The question was which of 10 crystals with the Heusler structure has a shear modulus of 67 GPa, within 2 GPa. The shear modulus had to be calculated with PET-OMat-S in UPET for one candidate at a time. The following table gives the volume per atom of the candidates, taken from earlier calculations.

```
candidate  volume per atom (Å³)
LiAl2Ir                   13.75
TiCr2Mo                   13.67
LiGa2Ir                   14.21
Al2CoRu                   12.65
Co2AgSn                   14.49
MnCo2Sb                   13.54
LiIn2Ir                   17.52
LiIn2Pd                   18.15
MnNi2Sn                   13.79
LiAgPd2                   15.51
```

For crystals with the Heusler structure, earlier results indicate that the shear modulus is mostly lower where the volume per atom is larger. The choice of candidates followed this.

Starting with LiIn2Ir, I obtained a shear modulus of 35 GPa. This value is too low. A smaller volume per atom was called for, so I chose LiAgPd2, at 15.51 Å³, which gave 15 GPa. Against the rule of thumb, LiAgPd2 took the value away from the target, which shows that the volume per atom is not all that counts. The search continued from there. As the value was too low, I moved to Al2CoRu, whose volume per atom of 12.65 Å³ is smaller. It gave 107 GPa. On a straight line through the two latest results, the target corresponds to a volume per atom of about 13.89 Å³. Among the remaining crystals, MnNi2Sn is closest at 13.79 Å³. It gave 30 GPa. A linear estimate from the last two results gives a volume per atom of about 13.24 Å³. The closest remaining candidate is MnCo2Sb, with 13.54 Å³, which gave 68 GPa. This is the crystal I was looking for, so the search ends here.